### Picking from crystals that contain lutetium by formation energy

Search among 11 crystals that contain lutetium for a formation energy of −2.259 eV/atom, tolerance 0.100 eV/atom. Each candidate run separately with WC in SIESTA 5.4.2.

Earlier calculations give the mean nearest-neighbour distance of each candidate. They are listed below.

| candidate | structure | mean nearest-neighbour distance (Å) |
|---|---|---|
| Lu2Ga3In3 | Pmm2 | 2.985 |
| LuYN2 | P-3m1 | 2.391 |
| Li2Lu | cubic Laves | 3.004 |
| LuScV2O8 | I-4m2 | 1.789 |
| Lu2ScAlO6 | R3 | 2.006 |
| LuTeF | R-3m | 2.645 |
| LuScO3 | P3m1 | 2.147 |
| LiLuF4 | I4_1/a | 1.958 |
| LuAuSn | half-Heusler | 2.845 |
| Li2LuYF8 | I-4 | 1.965 |
| K2LiLuCl6 | R-3m | 2.721 |

Earlier results on crystals that contain lutetium: mean nearest-neighbour distance and formation energy mostly rise together. A larger mean nearest-neighbour distance usually means a higher formation energy. This guides which candidate to try.

First candidate: LuTeF. Formation energy: −2.487 eV/atom. Under target, so larger mean nearest-neighbour distance next. Candidate K2LiLuCl6, mean nearest-neighbour distance 2.721 Å. Result: −2.198 eV/atom. This is the one. We stop here.